**A search over bismuth-doped crystals for a given change in volume per atom**

Which of these 17 bismuth-doped crystals has a change in volume per atom of 5.32 %, within 0.20 %? To find out, I calculate the change in volume per atom for one candidate at a time with PBEsol in VASP.

Earlier calculations give the distance to the site's neighbours for every candidate, as follows:

| candidate | crystal structure | defect | mean distance to neighbours (Å) |
|---|---|---|---|
| Cd3Hg2Te3Se2 | R3m | Bi-doped, cell of 30 atoms | 2.81 |
| BaAg2SnS4 | I222 | Bi-doped, cell of 32 atoms | 2.66 |
| Zn2BeCd3S6 | P3m1 | Bi-doped, cell of 36 atoms | 2.71 |
| TiSnPb2O6 | R3m | Bi-doped, cell of 30 atoms | 2.25 |
| Sn3TeSe2 | P-3m1 | Bi-doped, cell of 24 atoms | 3.09 |
| Fe2SnPbO6 | R3 | Bi-doped, cell of 40 atoms | 2.38 |
| Al2Fe3Si3 | P-1 | Bi-doped, cell of 32 atoms | 2.67 |
| RuTeSe | Pmn2_1 | Bi-doped, cell of 24 atoms | 2.70 |
| Ag2Te | P2_1/c | Bi-doped, cell of 24 atoms | 2.96 |
| Si3Ge2C | P3m1 | Bi-doped, cell of 24 atoms | 2.58 |
| Ta2WMo2C5 | P3m1 | Bi-doped, cell of 40 atoms | 2.41 |
| Nb4Co4Sn3Pb | P-43m | Bi-doped, cell of 24 atoms | 2.58 |
| CdCu2SiSe4 | I-4 | Bi-doped, cell of 32 atoms | 2.82 |
| Si3GeO8 | Cmmm | Bi-doped, cell of 48 atoms | 2.10 |
| InSnBrO3 | Pmmm | Bi-doped, cell of 24 atoms | 2.34 |
| Si3Ge2Sn | P3m1 | Bi-doped, +1% biaxial strain in the (0001) plane, cell of 24 atoms | 2.68 |
| Mg3TeC | Pm-3m | Bi-doped, cell of 40 atoms | 3.13 |

Earlier results for bismuth-doped crystals show that those with a larger distance to the site's neighbours mostly have a smaller change in volume per atom, so I used that to guide the choice.

I started with Bi-doped InSnBrO3, which gave 4.86 %. The result lies below the target. The next candidate was Bi-doped TiSnPb2O6, with a smaller distance to the site's neighbours of 2.25 Å, and it gave 1.49 %. With Bi-doped TiSnPb2O6, the result went the wrong way, which shows that the distance to the site's neighbours doesn't decide everything. I continued the search. Since the result is below the target, I moved to a smaller distance to the site's neighbours and took Bi-doped Si3GeO8 (2.10 Å), which gave 5.35 %. Since that is close enough to 5.32 %, this crystal is the one the search was meant to find, and the search ends after three runs.